# Target mean nearest-neighbour distance among crystals of space group Imm2 that contain nitrogen

The search covers 12 crystals of space group Imm2 that contain nitrogen and looks for a mean nearest-neighbour distance of 2.022 Å within 0.010 Å. Each candidate is calculated in turn with PBE in VASP 6.6.1.

Candidates and their known mean atomic mass:

| candidate | mean atomic mass (u) |
|---|---|
| TiMo3CN | 60.29 |
| AlGa2N3 | 34.74 |
| Al2GaAsN2 | 37.77 |
| VMoN2 | 43.73 |
| In2B3PN4 | 34.91 |
| Ga3Sb2N | 77.78 |
| AlGa2In2N5 | 46.61 |
| TaMoN2 | 76.23 |
| Ga2InN3 | 49.38 |
| Zr3HfC2N2 | 63.02 |
| HfNb3N4 | 64.15 |
| NbMoN2 | 54.22 |

Earlier results for crystals of space group Imm2 that contain nitrogen indicate that those with a higher mean atomic mass mostly have a larger mean nearest-neighbour distance, and the search uses this.

1. First, Ga3Sb2N is calculated. Its mean nearest-neighbour distance is 2.235 Å.
2. To lower the result, NbMoN2 is tried, with a lower mean atomic mass of 54.22 u. It gives 2.198 Å.
3. The result lies above the target, so the search moves to a lower mean atomic mass. In2B3PN4, at 34.91 u, gives 1.853 Å.
4. The last two results give a linear estimate of about 44.37 u for the mean atomic mass, so VMoN2, at 43.73 u, is next. It gives 2.122 Å.
5. Linear estimate: mean atomic mass of about 40.45 u. Nearest remaining candidate: Al2GaAsN2 (37.77 u), giving 2.024 Å.

This crystal is the match, found after five runs.